## Effective hole mass across crystals of four elements and the search for a target value

We want to find, among 11 crystals of four elements, one with an effective hole mass of 0.61 mₑ, give or take 0.04 mₑ. I calculate the effective hole mass with LDA in CP2K for one candidate after the other. From earlier calculations, the band gap of each candidate is already known. Here they are:

\begin{tabular}{lrr}
\hline
candidate & structure & band gap (eV) \\
\hline
YScIn2N4 & Cm & 1.28 \\
Al3SbAsP & P3m1 & 0.52 \\
Al4Te2SeS & P3 & 0.74 \\
ScAlBN3 & P3m1 & 2.59 \\
KYSn2O6 & Amm2 & 1.62 \\
Mg2Zn2CdSe5 & I-4m2 & 1.27 \\
Sc3GaInN5 & R3m & 1.02 \\
MgZn2CdO4 & C2 & 0.80 \\
Rb2GaInSe4 & I-42m & 1.86 \\
ScBi2SbSe6 & R3m & 0.35 \\
Zn2SiGeAs4 & Pc & 0.64 \\
\hline
\end{tabular}

Among crystals of four elements, a larger band gap has mostly gone with a larger effective hole mass in earlier results. That helped decide which candidate to try.

First came KYSn2O6. Its effective hole mass came out at 1.55 mₑ. The value is too high, so the next choice was ScBi2SbSe6, whose band gap is smaller at 0.35 eV. It came out at 0.24 mₑ. A linear estimate from the last two results points to a band gap of about 0.71 eV. I took Al4Te2SeS, the nearest of those left with 0.74 eV, and got 0.34 mₑ. That is too low, so the next candidate has a larger band gap: Sc3GaInN5, with 1.02 eV. It gave 0.59 mₑ. Since that is close enough to 0.61 mₑ, this crystal is the one the search was meant to find, and the search ends after four runs.